# The thickness of a film with (001) faces at which SrSi2 (P4_332) reaches a target mean nearest-neighbour distance

At which thickness of a film with (001) faces does the mean nearest-neighbour distance of SrSi2 (P4_332) come to 2.629 Å, within 0.001 Å? We determine this with WC in SIESTA 5.4.2. Calculations are possible at 4.9, 6.5, 8.1 and 9.7 Å and at no intermediate or further settings.

A first calculation at 9.7 Å gives 2.646 Å. A first result above the target at the outermost setting leaves only one direction open. The search therefore turns to 6.5 Å and finds 2.629 Å. The value falls within the tolerance, and the search concludes here.